Finding the pressure that gives K3Sb (Fm-3m) a target lattice parameter a

At which pressure does the lattice parameter a of K3Sb (Fm-3m) reach 8.396 Å, within 0.020 Å? I answer this with MACE-MPA-0 calculations in MACE 0.3.16. I could only run the calculations at 0, 0.5, 1 and 1.5 GPa.

I start at 0 GPa, which gives 8.432 Å. The value so far is too high. Since pressure usually shortens the lattice parameters, I moved to 0.5 GPa, which gave 8.347 Å. I could not find a setting within the tolerance. 0 GPa and 0.5 GPa are adjacent settings whose results bracket 8.396 Å, yet both miss it. 0 GPa comes closest, at 8.432 Å. Interpolating linearly between them puts the target at about 0.21 GPa.